Which biaxial strain in the (0001) plane gives MoN2 (P-6m2) the wanted band gap

Here is how I found the biaxial strain in the (0001) plane at which MoN2 (P-6m2) has a band gap of 0.942 eV, to within 0.010 eV. All runs were done with PBEsol in VASP. I should add that I can only run the calculations at 0, +0.75, +1.5 and +2.25 % and at nothing in between.

To begin with I tried +1.5 %, which gave 0.870 eV.

The value was too low. A single run says nothing about the direction, so the second run went to 0 %, where the result was 1.018 eV.

On a straight line through the previous two points the target falls at about +0.77 %. Taking the nearest setting, +0.75 %, gave 0.945 eV.

Since this lies within the tolerance, the search was complete after three runs.